Searching among crystals of space group P4/mmm that contain oxygen for a crystal with a chosen maximum zone-centre phonon frequency without LO shift

Target for this search: a maximum zone-centre phonon frequency without LO shift of 496 cm⁻¹, within 10 cm⁻¹, among 10 crystals of space group P4/mmm that contain oxygen. Candidates are calculated in turn with PBEsol in SIESTA 5.4.2. Listed here is mean nearest-neighbour distance for the candidates, as found in earlier calculations.

| candidate | mean nearest-neighbour distance (Å) |
|---|---|
| Mg2ZrTiO6 | 2.1034 |
| Sr2TiNbO6 | 2.1359 |
| Ca2ZrHfO6 | 2.2055 |
| Sr2AlBiO6 | 2.1176 |
| Ba2TaAlO6 | 2.1294 |
| LaBi2ClO4 | 2.4384 |
| ZnCdO2 | 2.2542 |
| MoS2O9 | 1.7593 |
| Ba2ZrSnO6 | 2.2520 |
| KRu2BiO6 | 2.0937 |

Guiding the choice is a rule from earlier results for crystals of space group P4/mmm that contain oxygen: as mean nearest-neighbour distance rises, maximum zone-centre phonon frequency without LO shift mostly falls. The first candidate is MoS2O9, with a maximum zone-centre phonon frequency without LO shift of 849 cm⁻¹. Since the result is above the target, Ca2ZrHfO6 is chosen next for its larger mean nearest-neighbour distance of 2.2055 Å. Its result is 842 cm⁻¹. Since the result is too high, LaBi2ClO4 is chosen next for its larger mean nearest-neighbour distance of 2.4384 Å, and it gives 502 cm⁻¹. Here the result is within the tolerance around the target 496 cm⁻¹, so this is the crystal sought.